Calculations with PET-OMat-S in UPET were used to find the biaxial strain in the (10-10) plane at which CdCO3 (R-3c) has a mean nearest-neighbour distance of 1.5023 Å, within 0.0007 Å. Calculations are available only at -3.6, -2.4, -1.2 and 0 %.

A first calculation at 0 % yielded 1.5073 Å. So far the result is too high. It is known that stretching a crystal usually moves its atoms apart. The search therefore moves to −2.4 %. There the value is 1.4975 Å. A straight line through the last two runs reaches the target at about −1.2 %. The nearest available setting is −1.2 %, which gave 1.5021 Å. This lies within the tolerance of the target value. No further runs are needed.